**Matching a desired substitution energy within a set of germanium-doped crystals that contain arsenic**

The question here is which of 9 germanium-doped crystals that contain arsenic has a substitution energy of 0.76 eV, to within 0.03 eV. I calculated the substitution energy of the candidates one after another with PBE, using the unnamed plane-wave code. The change in volume per atom of every candidate is known from earlier calculations and is given in the following table.

```
candidate    crystal structure                      defect  change in volume (%)
Ga3As2P                     Cm  Ge-doped, cell of 36 atoms                  0.83
SrPtAs                P6_3/mmc  Ge-doped, cell of 24 atoms                 −0.07
AlInBiAs                   R3m  Ge-doped, cell of 28 atoms                  0.16
GaInAsP                    R3m  Ge-doped, cell of 28 atoms                  1.03
AlGa3In2As6               P3m1  Ge-doped, cell of 48 atoms                  0.46
ZnCdAs4                   F222  Ge-doped, cell of 24 atoms                  0.21
Ga5In2As2P5                R3m  Ge-doped, cell of 42 atoms                  0.09
TaNb3AsP3                   Cm  Ge-doped, cell of 24 atoms                  0.98
AlIn5As6                    Cm  Ge-doped, cell of 24 atoms                  0.24
```

Earlier results for germanium-doped crystals that contain arsenic show that those with a larger change in volume per atom mostly have a higher substitution energy. I used this trend to guide the choice of candidates.

I began with Ge-doped AlIn5As6 and found a substitution energy of 1.27 eV. This is too high, so I turned to a crystal with a smaller change in volume per atom: Ge-doped SrPtAs, whose change in volume per atom is −0.07 %. It gave 0.50 eV. A straight line through the last two results puts the target at a change in volume per atom of about 0.03 %. Of the remaining candidates, Ge-doped Ga5In2As2P5 comes closest, at 0.09 %, and it gave 1.20 eV. After three runs, the search ends without a match. The results so far, together with the rule that guided the search, place the wanted crystal at a change in volume per atom between −0.07 % and 0.09 %, yet none of the untried candidates falls in that interval. The closest value I obtained was 0.50 eV, for Ge-doped SrPtAs.